For MgAlInO4 (R3m), the task is to locate the pressure that gives a band gap of 2.546 eV, with a tolerance of 0.009 eV. The runs are done with PBEsol in FLEUR MaX-R8.1. The geometries entering these calculations come from an earlier relaxation with PBE. It is worth keeping in mind that the runs are limited to a fixed set of settings, namely 0, 1.5, 3 and 4.5 GPa.

The first run, at 0 GPa, gives 2.373 eV.

Since the first run, made at the end of the range, gave a value that was too low, every setting that could raise it lies on the same side. We take 3 GPa next and find 2.491 eV.

Drawing a straight line through the last two results, we expect the target near 4.4 GPa. We run the closest available setting, 4.5 GPa, and obtain 2.547 eV.

This agrees with the target within the tolerance, which concludes the search.